At which share of Bi replaced by Sb the volume per atom of CdSnBi2 (I-42d) comes to 38.3 Å³, within 0.2 Å³, is settled here by calculations with PET-MAD-S 1.6 in UPET. Within this work, runs are possible at 0, 25, 50, 75 and 100 % and at no other settings.

With 75 % as the first setting, the result is 35.6 Å³. One run does not reveal in which direction a higher value lies, so a second run is made at 100 %. The result is 34.9 Å³. Since the last step moved away from the target, the search turns to 50 % on the other side, giving 36.5 Å³. Although the last step moved toward the target, it fell short, and 25 % is tried next, giving 37.3 Å³. The last step went the right way but not far enough, so the next run is at 0 %, further on. It gives 38.2 Å³. The tolerance is satisfied at this point, which concludes the search.